**Screening crystals that contain sulfur for a chosen effective hole mass**

I looked among 9 crystals that contain sulfur for an effective hole mass of 0.622 mₑ, within 0.040 mₑ. The effective hole mass was calculated for one candidate after another, with MGGAC in VASP. For the structures I relied on a prior relaxation with HSE06. For each candidate, the band gap is already known from earlier calculations. I collect these values in the following table.

| candidate | structure | band gap (eV) |
|---|---|---|
| Al2GaAg3S6 | P31m | 2.35 |
| LiAl2AgS4 | I-4 | 3.64 |
| MgPb2SeS2 | I4/mmm | 1.63 |
| MgSn2SeS2 | I4/mmm | 0.76 |
| Ge2Bi2S5 | Cm | 1.08 |
| ScInS2 | P6_3/mmc | 0.75 |
| AlGa2Ag3S6 | P31m | 1.95 |
| CdAg2SiSe2S2 | C2 | 1.61 |
| MgGe2SeS2 | I4/mmm | 0.85 |

For crystals that contain sulfur, earlier results indicate that a larger band gap mostly goes with a larger effective hole mass, and I chose the candidates with this in mind.

For the first candidate, LiAl2AgS4, the effective hole mass is 1.725 mₑ.

Since the result is too high, the next candidate has a smaller band gap. I chose CdAg2SiSe2S2 (1.61 eV), which gives 1.147 mₑ.

The result lies above the target, so the next candidate was ScInS2, with a smaller band gap of 0.75 eV. Its result is 0.330 mₑ.

The linear estimate from the last two results is a band gap of about 1.06 eV. Among the remaining crystals, Ge2Bi2S5 with 1.08 eV is nearest, and its result is 0.471 mₑ.

After four runs, the search ends without a match. From the results so far and the rule that guided the search, I expected the wanted crystal to have a band gap between 1.08 eV and 1.61 eV, but none of the untried candidates falls in that range. The closest result was that of Ge2Bi2S5, at 0.471 mₑ.